Goal: find the share of Li replaced by Na at which Li2O (antifluorite) has a band gap of 5.6 eV, within 0.2 eV. We use r2SCAN calculations in VASP 6.6.1. Before these calculations, all structures had been relaxed with PBEsol. Values are available at 0, 37.5, 50, 75 and 100 %. Other settings have no entries.

We start at 75 %. This gives 3.1 eV. This is below the target, and the direction is not yet known. The next run is at 37.5 % and gives 4.2 eV. The last step helped, but not enough. Next is 0 %. It gives 5.7 eV. That is within the tolerance. In total the search took three runs. The runs can be interpolated. This puts exactly 5.6 eV at about 2.5 %.